We seek the biaxial strain in the (0001) plane for which the mean nearest-neighbour distance of Zr2MnCoSe2 (R3m) equals 2.496 Å within 0.003 Å. The calculations are done with PBE using GPAW 26.7.0. Calculations could be carried out at -3, -2, -1 and 0 % and at no other settings.

At 0 %, the calculation yields 2.512 Å. The value obtained so far is too high. Since stretching a crystal usually moves its atoms apart, the search moves to -2 %. This run gives 2.502 Å. By a linear estimate, the target lies at roughly -3.2 %. The run is made at -3 %, the nearest available setting. It returns 2.486 Å. Between -3 % and -2 % there is no further setting to try. The target of 2.496 Å falls between their results, yet neither is close enough. Of the two, -2 % comes closest with 2.502 Å. A straight line through both results crosses the target at roughly -2.4 %.